Calculations with PBE+D3 in CP2K were used to determine the share of Sb replaced by P at which GaSb (zinc blende) attains a lattice parameter a of 6.212 Å, within 0.040 Å. Only the settings 0, 25, 50, 75 and 100 % are accessible in the present set of runs.

The first run, at 25 %, gives 6.019 Å. To establish a direction after this too-low value, we calculated at 50 %, obtaining 5.842 Å. The last step went the wrong way, so the next run was made on the other side, at 0 %. It gives 6.197 Å. This lies within the tolerance, and the search for 6.212 Å ended after three runs.